Our question is simple to state: what share of Te replaced by S brings the volume per atom of In2TeC (R3m) to 21.473 Å³, to within 0.200 Å³? Calculations with PBE in VASP will tell us. Runs are available at 0, 33.3, 66.7 and 100 % and at no other settings.

The first run, at 66.7 %, gives 23.096 Å³.
Since the value is too high and one run gives no direction, we probe at 100 %. This gives 21.553 Å³.
That is within the tolerance, and no further runs are needed.